I ask at which pressure the density of Sr3ZrHfTiO9 (Amm2) reaches 6.188 g/cm³, within 0.020 g/cm³, and answer this with r2SCAN calculations in VASP 6.6.1. Calculations were feasible at 0, 3, 6 and 12 GPa and at no other setting.

A first calculation at 0 GPa results in 5.987 g/cm³.

At this point my result was too low. It is known that pressure raises the density, so the next setting I chose was 3 GPa, and it yielded 6.087 g/cm³.

The last two runs, joined by a straight line, put the target at roughly 6.0 GPa. At 6 GPa, the nearest available setting, I find 6.183 g/cm³.

The result agrees with 6.188 g/cm³ within the tolerance, which concluded the search. In total I made three runs.

For completeness, I list every run in the sequence in which it was carried out.

```json
[
  {"pressure (GPa)": 0, "density (g/cm³)": 5.987},
  {"pressure (GPa)": 3, "density (g/cm³)": 6.087},
  {"pressure (GPa)": 6, "density (g/cm³)": 6.183}
]
```